# Search over pressure for a target volume per atom of AlIn3Sb2N2 (Cmm2)

For AlIn3Sb2N2 (Cmm2), the pressure was sought at which the volume per atom equalled 22.50 Å³ to within 0.05 Å³. The volume per atom was calculated with PBE using VASP 6.6.1. The calculations were restricted to 0, 1, 2 and 3 GPa, and no other settings were available.

A first calculation was carried out at 0 GPa and gave 22.85 Å³. The current value was too high, and because pressure lowers the volume per atom, the search turned to the side this implied. At 1 GPa the result was 22.49 Å³. This value satisfied the tolerance set for the target, and the search finished after two runs in total. Interpolation between the runs indicated that exactly 22.50 Å³ would be reached at about 0.97 GPa.